**Finding the share of P replaced by As at which MgSiP2 (I-42d) reaches a wanted density**

For MgSiP2 (I-42d), we ask which share of P replaced by As gives a density of 2.2 g/cm³, with a tolerance of 0.1 g/cm³, and answer it with PET-OMat-S runs in UPET 0.3.1. Runs can be performed at 0, 25, 50, 75 and 100 %, but not at any intermediate setting.

A first run at 75 % gives 3.2 g/cm³. Too high so far. To see which way to move, we add a run at 50 %, giving 2.9 g/cm³.

We moved in the right direction but fell short, and try 25 % next. It gives 2.6 g/cm³. Not far enough yet. Continuing to 0 % gives 2.2 g/cm³. This lies within the tolerance, which completes the search.

For reference, all of these runs are collected below in the order they were carried out.

```
share replaced (%)	density (g/cm³)
75	3.2
50	2.9
25	2.6
0	2.2
```